# Finding the biaxial strain in the (001) plane that gives ZnGeN2 (Pna2_1) the mean nearest-neighbour distance we want

I searched for the biaxial strain in the (001) plane at which the mean nearest-neighbour distance of ZnGeN2 (Pna2_1) is 1.877 Å, give or take 0.003 Å, using PBEsol in GPAW. Runs are possible at -3, -1.5, 0, +1.5 and +3 % and at no setting in between.

Starting at 0 %, the calculation gave 1.906 Å.
With the current value too high, and given that stretching a crystal usually moves its atoms apart, the sensible next step was -1.5 %. It produced 1.892 Å.
Drawing a straight line through the last two results puts the target near -3.1 %, so I went to the closest setting, -3 %, and got 1.879 Å.
That was close enough, so the search ended after three runs.